Crystals of space group Pm: selecting by density

We search 11 crystals of space group Pm for a density of 5.57 g/cm³, within 0.20 g/cm³. The calculations use PBE in GPAW. One candidate is done at a time.

The mean atomic mass is known for all of them. It is listed below.

\begin{tabular}{lr}
\hline
candidate & mean atomic mass (u) \\
\hline
ReMoSbS2 & 93.61 \\
Si3GeC2 & 30.15 \\
TiNiWMoGe8 & 80.62 \\
ZrHfTi2N2 & 65.58 \\
Ti4CoNi3Si4 & 44.90 \\
Si3Sn2C3 & 44.71 \\
Cd2Hg2TeSeS2 & 112.09 \\
GeSnTe2 & 111.63 \\
Y2SiGeO7 & 35.50 \\
Al2GaInSb2As2 & 78.98 \\
Sn4Pb2Se3S3 & 101.86 \\
\hline
\end{tabular}

For crystals of space group Pm, a higher mean atomic mass mostly goes with a higher density. We use this to pick the next candidate. The first candidate is Y2SiGeO7. Its density comes out at 4.31 g/cm³. The value falls short. The choice moves to a higher mean atomic mass: ZrHfTi2N2, at 65.58 u. It gives 7.69 g/cm³. A straight line through the last two results puts the target at a mean atomic mass of about 46.71 u. Of the candidates left, Ti4CoNi3Si4 comes nearest, at 44.90 u. It gives 5.65 g/cm³. That is close enough to 5.57 g/cm³. This crystal is the answer.